# Locating a crystal with a chosen surface energy among films that contain indium

Among 10 films that contain indium, we look for one with a surface energy of 0.568 J/m², within 0.010 J/m², calculating the surface energy with MACE-MPA-0+D3(BJ) in MACE 0.3.16 for one candidate at a time. For reference, the table below lists the mean nearest-neighbour distance of each candidate, taken from earlier calculations.

```json
[
  {"candidate": "GaInTeS(100)", "crystal structure": "Pmn2_1", "film": "6.1 Å", "mean nearest-neighbour distance (Å)": 2.5688},
  {"candidate": "In2SeS(100)", "crystal structure": "Pmn2_1", "film": "6.0 Å", "mean nearest-neighbour distance (Å)": 2.5299},
  {"candidate": "InAs(110)", "crystal structure": "zinc blende", "film": "8.7 Å", "mean nearest-neighbour distance (Å)": 2.6349},
  {"candidate": "AlIn5N6(10-10)", "crystal structure": "P31m", "film": "15.6 Å", "mean nearest-neighbour distance (Å)": 2.0427},
  {"candidate": "Ga4InP5(11-20)", "crystal structure": "R3m", "film": "3.9 Å", "mean nearest-neighbour distance (Å)": 2.3268},
  {"candidate": "In2Ag3BiO6(010)", "crystal structure": "C2/m", "film": "10.2 Å", "mean nearest-neighbour distance (Å)": 2.1176},
  {"candidate": "In5AsP4(100)", "crystal structure": "I-4m2", "film": "8.5 Å", "mean nearest-neighbour distance (Å)": 2.5352},
  {"candidate": "CuInS2(110)", "crystal structure": "I-42d", "film": "5.8 Å", "mean nearest-neighbour distance (Å)": 2.2982},
  {"candidate": "Al3In3Sb2AsP3(10-10)", "crystal structure": "P31m", "film": "6.3 Å", "mean nearest-neighbour distance (Å)": 2.4644},
  {"candidate": "In2SbAs(11-20)", "crystal structure": "R3m", "film": "9.1 Å", "mean nearest-neighbour distance (Å)": 2.6851}
]
```

For films that contain indium, earlier results indicate that the surface energy is mostly lower where the mean nearest-neighbour distance is larger. We rely on this when choosing candidates. For AlIn5N6(10-10), the first candidate, we obtain 1.671 J/m². The value lies above the target, so we move to In2SbAs(11-20), whose larger mean nearest-neighbour distance of 2.6851 Å should help. It gives 0.571 J/m². This is within the tolerance of the target value, so this crystal is the one we were looking for, found after two runs.